The question here is which of 15 crystals of space group P4mm has a transverse speed of sound of 4.256 km/s, within 0.100 km/s. The transverse speed of sound is calculated one candidate at a time with PBE in VASP.

The table below gives the volume per atom of the candidates, as obtained in earlier calculations.

```
candidate   volume per atom (Å³)
AlAgPtIr                   15.47
K2Na2PBr                   31.68
K2Ca2BiAs                  37.78
K2Ca2AsP                   32.88
FeNiPtMo                   13.56
Mg2ZnCdO4                  11.03
MoTeO6                     14.01
ZnAl3FeNi3                 12.01
Cs2Na2TeS                  36.14
TaNi2Si                    12.89
AlCoAgPt                   14.44
Ba2TiPbO6                  15.03
CsRbClF                    35.65
NbCr2MoN2                  10.96
YSc2InN4                   12.82
```

Among crystals of space group P4mm, a larger volume per atom has mostly gone together with a lower transverse speed of sound in earlier results. The search uses this as a guide. The search begins with Cs2Na2TeS. Its calculated transverse speed of sound is 1.568 km/s. The result lies below the target. We therefore move to a smaller volume per atom and calculate NbCr2MoN2 (10.96 Å³), which yields 4.287 km/s. Since this is within the tolerance of the target, no further crystals need to be examined.